Task: find the biaxial strain in the (001) plane at which the density of W (bcc) reached 19.64 g/cm³, within 0.03 g/cm³. Calculations were run with PET-OMAD-S in UPET 0.3.1. We could run the calculations at -3, -2, -1 and 0 %, and at no other settings.

Run 1 was made at 0 % and gave 19.44 g/cm³.

Result too low. Because stretching a crystal usually lowers its density, the search moved to -1 %, which returned 19.63 g/cm³. The search ended here, since the result was inside the tolerance. Total: two runs.